The aim here is to find the strain along [100] under uniaxial stress at which Al2Ga3InN6 (Cm) has a band gap of 1.68 eV, within 0.01 eV. The calculations use PBEsol in Quantum ESPRESSO 7.5. We only have calculations at -2, -1, 0, +1 and +2 %, so those are the settings to choose from.

We start at 0 %, which gives 1.74 eV.

The target is lower than that, but one point isn't enough to know which way to go. A run at -2 % gives 1.86 eV.

Going by a straight line through the last two runs, the target should be at about +1.0 %. Running at the nearest setting, +1 %, gives 1.68 eV.

It is within the tolerance, so the search is done after three runs.